# Finding the share of Sb replaced by P that gives AlSb (zinc blende) a chosen maximum zone-centre vibration frequency

We want the maximum zone-centre vibration frequency of AlSb (zinc blende) to come to 431.7 cm⁻¹, within 5.0 cm⁻¹, and ask which share of Sb replaced by P achieves this. The answer comes from PBEsol calculations in Quantum ESPRESSO 7.5. We can carry out runs at 0, 25, 50, 75 and 100 % and at no other settings.

We begin at 25 % and obtain 363.5 cm⁻¹.

This is too low, and a single run does not tell us which way to go. A second run at 75 % gives 404.9 cm⁻¹.

Since we are closer but not yet there, the next run goes further, to 100 %. It gives 435.1 cm⁻¹.

This result lies within the tolerance, which completes the search.

For exactly 431.7 cm⁻¹, interpolation between the runs suggests a setting of about 97.2 %.